This search looks for the biaxial strain in the (11-20) plane that gives CaZn2P2 (P-3m1) a mean nearest-neighbour distance of 2.476 Å, within 0.002 Å. All runs use PET-OMAD-S+D3(BJ) in UPET. Only a fixed set of settings is available for runs, namely -1.5, -0.75, 0, +0.75 and +1.5 %.

Our first run is at -1.5 %, with a result of 2.446 Å. So far the result is too low. The physics helps here: stretching a crystal usually moves its atoms apart. Following that, we go to -0.75 %, which gives 2.459 Å. A linear estimate based on the last two runs lands at about +0.23 %. The run at the nearest setting, 0 %, gives 2.472 Å. That moved in the right direction, just not far enough. The next run is at +0.75 %, with a result of 2.476 Å. That lands within the tolerance, so we are done after four runs.